## Target density for CuCrO2 (C2/m), varying the biaxial strain in the (001) plane

The question is at which biaxial strain in the (001) plane the density of CuCrO2 (C2/m) comes to 5.880 g/cm³, within 0.006 g/cm³. It is settled by PBEsol calculations run in VASP 6.6.1. Calculations are available at -0.5, 0, +0.5 and +1 % and at no other settings.

Run one is at 0 % and gives 5.836 g/cm³.

Current result too low, and stretching a crystal usually lowers its density, so the search moves to -0.5 %. Result: 5.876 g/cm³.

The search ends with this run, as the result lies within the tolerance.